**A screen of crystals that contain aluminium by volume per atom**

Among 11 crystals that contain aluminium, one was sought with a volume per atom of 11.861 Å³, within 0.500 Å³. The TPSS calculations, run in VASP, took one candidate at a time.

The table gives the mean atomic mass of each candidate, known in advance.

| candidate | structure | mean atomic mass (u) |
|---|---|---|
| ZnAl4CdO8 | F-43m | 30 |
| Al4GaInN6 | Pm | 31 |
| CaAl2 | cubic Laves | 31 |
| Al10CoMo | R-3 | 35 |
| AlCo2CuO4 | C2/m | 34 |
| AlB5N6 | R3 | 14 |
| LaAl2Ge2 | P-3m1 | 68 |
| Al2SbAs | R3m | 63 |
| AlGaIn2N4 | Pm | 48 |
| LaAlO3 | cubic perovskite | 43 |
| Al2NiRu | P4mm | 53 |

Earlier results for crystals that contain aluminium showed that those with a higher mean atomic mass mostly had a larger volume per atom, and this guided the choice.

1. The search began with AlB5N6, which gave 6.673 Å³.
2. Since the value was below the target, ZnAl4CdO8 was tried next, with a higher mean atomic mass of 30 u. The result was 10.201 Å³.
3. A straight line through the last two results put the target at a mean atomic mass of about 38 u. Of the remaining candidates, Al10CoMo came nearest, with 35 u, and it gave 14.870 Å³.
4. Since the value was above the target, Al4GaInN6 was tried next, with a lower mean atomic mass of 31 u. The result was 11.524 Å³.

That was close enough to 11.861 Å³, so this crystal was the one the search had been looking for. It took four runs.